Which of these 13 crystals that contain cadmium has a Young's modulus of 58.0 GPa, within 1.0 GPa? I answered this with Stillinger-Weber calculations in LAMMPS, one candidate after another. Earlier calculations give the following mean nearest-neighbour distance for the candidates:

<table>
<tr><th>candidate</th><th>structure</th><th>mean nearest-neighbour distance (Å)</th></tr>
<tr><td>Cd3Hg2Te5</td><td>R3m</td><td>2.8009</td></tr>
<tr><td>Cd3HgTe2S2</td><td>P3m1</td><td>2.6004</td></tr>
<tr><td>ZnCd3TeSe2S</td><td>Amm2</td><td>2.5614</td></tr>
<tr><td>Cd6TeSe2S3</td><td>P3m1</td><td>2.5699</td></tr>
<tr><td>Zn4Cd4TeSeS6</td><td>Fmm2</td><td>2.4384</td></tr>
<tr><td>Zn3CdS4</td><td>P3m1</td><td>2.3548</td></tr>
<tr><td>Cd4HgTe3Se2</td><td>Imm2</td><td>2.7174</td></tr>
<tr><td>Zn2CdHgTe4</td><td>Cm</td><td>2.6790</td></tr>
<tr><td>Zn2Cd2TeSeS2</td><td>Amm2</td><td>2.4729</td></tr>
<tr><td>Zn2Cd9HgS12</td><td>Cm</td><td>2.4603</td></tr>
<tr><td>Zn2CdTe2Se</td><td>I-4m2</td><td>2.5975</td></tr>
<tr><td>Cd3Hg3TeSe2S3</td><td>P31m</td><td>2.5683</td></tr>
<tr><td>Zn3CdTe3Se</td><td>P3m1</td><td>2.6165</td></tr>
</table>

In earlier results for crystals that contain cadmium, the mean nearest-neighbour distance and the Young's modulus mostly move in opposite directions, with a larger mean nearest-neighbour distance usually meaning a lower Young's modulus. This guides my choice.

The first run, on Zn2Cd2TeSeS2, gives 85.5 GPa. Too high, so I move to a larger mean nearest-neighbour distance and pick Zn2CdHgTe4 (2.6790 Å). The result is 49.7 GPa. Drawing a straight line through the two most recent results, the target corresponds to a mean nearest-neighbour distance of roughly 2.6312 Å. Of the candidates left, Zn3CdTe3Se (2.6165 Å) is nearest, and its result is 58.1 GPa. This is the crystal I was looking for.